Calculations with PBE in SIESTA are carried out on 13 films that contain mercury, one at a time, to find one with an ionisation energy of 4.48 eV, within 0.04 eV. All calculations were performed on structures that had been relaxed beforehand with PBEsol. The following table gives the band gap of each candidate, taken from previous calculations.

```
candidate,crystal structure,film,band gap (eV)
MgHg2Te2S(100),Imm2,6.7 Å,0.938
MgHg4Te5(100),I-4m2,9.2 Å,1.140
ZnHgSe2(11-20),P3m1,4.1 Å,2.385
Zn3CdHgS5(11-20),R3m,5.9 Å,2.317
HgCdSe2(11-20),P3m1,4.3 Å,2.090
Hg2AsI(11-20),R3m,9.0 Å,1.628
ScGaHgO4(11-20),R3m,5.0 Å,2.475
HgPb3Te3Se(010),Amm2,18.2 Å,0.595
HgTe(10-10),wurtzite,4.0 Å,1.357
MgHgTeSe(11-20),R3m,11.1 Å,1.268
CdHg2Te3(11-20),P3m1,9.2 Å,1.144
Zn2CdHgS4(010),Cm,5.9 Å,2.353
Be3HgSe2S2(11-20),R3m,9.1 Å,1.439
```

For films that contain mercury, previous results indicate that the ionisation energy is mostly higher where the band gap is larger. The next candidate is chosen on this basis.

The search begins with MgHg2Te2S(100). Its ionisation energy is calculated to be 4.88 eV. Being above the target, this result points to a crystal with a smaller band gap. HgPb3Te3Se(010), whose band gap is 0.595 eV, gives 4.48 eV. This crystal meets the criterion, and no further candidates need to be examined.